For InCu7O4 (C2/m), the question is which biaxial strain in the (001) plane brings the volume per atom to 14.724 Å³, within 0.008 Å³. Runs with optB88-vdW in SIESTA settle it. Only a discrete set of settings can be examined here, namely 0, +1.2, +2.4 and +3.6 %.

Starting at 0 %, we find 14.650 Å³. The value so far is too low. Since stretching a crystal usually gives it more volume, the next setting lies on the side that corrects this, and it is +2.4 %. It gives 14.747 Å³. The results at 0 % and +2.4 % now bracket the target. A run at +1.2 %, between them, gives 14.709 Å³. No available setting reaches 14.724 Å³ within the tolerance. The target lies between the results for the neighbouring settings +1.2 % and +2.4 %, but neither result is close enough. The closer of the two is +1.2 %, with 14.709 Å³. A straight line between the two results reaches the target at about +1.7 %.